**Screening crystals that contain sulfur by maximum zone-centre phonon frequency without LO shift**

Which of 12 crystals that contain sulfur has a maximum zone-centre phonon frequency without LO shift of 565 cm⁻¹, within 10 cm⁻¹? We calculated the maximum zone-centre phonon frequency without LO shift for one candidate at a time with MACE-MPA-0+D3(BJ) in MACE 0.3.16.

Earlier calculations give the mean nearest-neighbour distance of each candidate:

| candidate | structure | mean nearest-neighbour distance (Å) |
|---|---|---|
| B2S3 | P3_121 | 1.8064 |
| Ga2In2Se3S | P3m1 | 2.5342 |
| AlGaS3 | Pmn2_1 | 2.2271 |
| LaAlS3 | R-3c | 2.4697 |
| Zr3Se4S2 | C2/m | 2.6120 |
| Zn3Be2HgS6 | P3m1 | 2.2355 |
| ZnCdSeS | P3m1 | 2.4160 |
| BiSbS3 | R3m | 2.7343 |
| GeSnS4 | P-42_1m | 2.3792 |
| Ga4TeSe2S | P3m1 | 2.4579 |
| ZrTiSn2S8 | P2 | 2.4946 |
| Na2GeS3 | Cmc2_1 | 2.3878 |

The choice is guided by earlier results for crystals that contain sulfur: in these, a larger mean nearest-neighbour distance usually comes with a lower maximum zone-centre phonon frequency without LO shift.

The first candidate is Zr3Se4S2, with a maximum zone-centre phonon frequency without LO shift of 293 cm⁻¹. Too low. A smaller mean nearest-neighbour distance should help, so Zn3Be2HgS6 (2.2355 Å) comes next, giving 571 cm⁻¹. That identifies the crystal sought, and no further candidates are needed.